# Which shear strain between [001] and [110] gives AlAs (zinc blende) the wanted mean nearest-neighbour distance

Aim: find the shear strain between [001] and [110] at which AlAs (zinc blende) has a mean nearest-neighbour distance of 2.451 Å, within 0.001 Å. Calculations with r2SCAN in the unnamed plane-wave code. Available settings for the runs: 0, +1.5, +3 and +4.5 %. No other values can be run.

The first calculation, at 0 %, yields 2.459 Å.

The starting setting was the end of the available range, and its value was too high. The search can move in one direction only. Next: +3 %, giving 2.444 Å.

A linear estimate gives about +1.6 %. Run at +1.5 %, nearest possible: 2.451 Å.

That meets the target 2.451 Å within tolerance. Search stopped after three runs.